Find one of 10 crystals of space group R-3m whose minimum optical phonon frequency is 158.7 cm⁻¹, within 4.0 cm⁻¹. You compute the candidates one after another using PBEsol in VASP. The following table shows, for each candidate, the bulk modulus that earlier calculations report.

```
candidate  bulk modulus (GPa)
Sc2GeS                   90.1
KLaTe2                   26.8
YHfN2                   228.1
K3Cu3As2                 28.0
ZnPbSe2                  66.4
Ta2Al3Cu                172.2
AgBiS2                   76.1
SrCa3O4                 111.4
NiRu                    285.0
CoPtO2                  270.0
```

For crystals of space group R-3m, previous calculations show that bulk modulus and minimum optical phonon frequency mostly rise together. A higher bulk modulus thus points to a higher minimum optical phonon frequency, and we choose accordingly.

For SrCa3O4, the first candidate, you obtain 103.3 cm⁻¹. Since the value falls short of the target, YHfN2 comes next, with a higher bulk modulus of 228.1 GPa. It gives 142.8 cm⁻¹. A straight line through the two latest results reaches the target at a bulk modulus of about 275.1 GPa. The best match left is CoPtO2 (270.0 GPa), and it yields 161.1 cm⁻¹. That matches the target of 158.7 cm⁻¹, and the search ends after three runs.